Search among crystals that contain indium for a set effective electron mass

This memo tracks a search over 14 crystals that contain indium. Target effective electron mass: 0.493 mₑ, within 0.020 mₑ. Runs use rev-vdW-DF2 in VASP, one crystal at a time. Band gap for each candidate, known from earlier calculations:

<table>
<tr><th>candidate</th><th>structure</th><th>band gap (eV)</th></tr>
<tr><td>In6TeSe2S3</td><td>Cm</td><td>0.32</td></tr>
<tr><td>In2SeS</td><td>Pnma</td><td>0.46</td></tr>
<tr><td>In2GeBi2S7</td><td>P-3m1</td><td>0.46</td></tr>
<tr><td>In2Ge4O11</td><td>P-1</td><td>0.86</td></tr>
<tr><td>ScInAsCl</td><td>R3m</td><td>1.30</td></tr>
<tr><td>Ga3In5S8</td><td>Cm</td><td>0.77</td></tr>
<tr><td>GaInS3</td><td>Cmc2_1</td><td>1.52</td></tr>
<tr><td>InPO3</td><td>R3m</td><td>0.86</td></tr>
<tr><td>In2ICl</td><td>Amm2</td><td>1.02</td></tr>
<tr><td>AlIn7Se8</td><td>Cm</td><td>0.38</td></tr>
<tr><td>Ga3InSe4</td><td>P3m1</td><td>0.41</td></tr>
<tr><td>Ga5In3Se6S2</td><td>P3m1</td><td>0.56</td></tr>
<tr><td>InBN2</td><td>Pmma</td><td>0.30</td></tr>
<tr><td>InBN2</td><td>Aem2</td><td>0.94</td></tr>
</table>

Guide for the choice: among crystals that contain indium, a larger band gap has mostly come with a larger effective electron mass in earlier results.

First candidate: In6TeSe2S3. Its effective electron mass is 0.075 mₑ.

Below target. Next candidate: In2Ge4O11, whose band gap is larger at 0.86 eV. Result: 0.309 mₑ.

By a straight line through the last two results, the target lies near 1.28 eV in band gap. ScInAsCl is closest at 1.30 eV. It gives 1.168 mₑ.

A linear estimate puts the target at about 0.95 eV in band gap. The nearest candidate left is InBN2 (Aem2), with 0.94 eV. Result: 0.484 mₑ.

The target was 0.493 mₑ. This crystal meets it, so the search stops.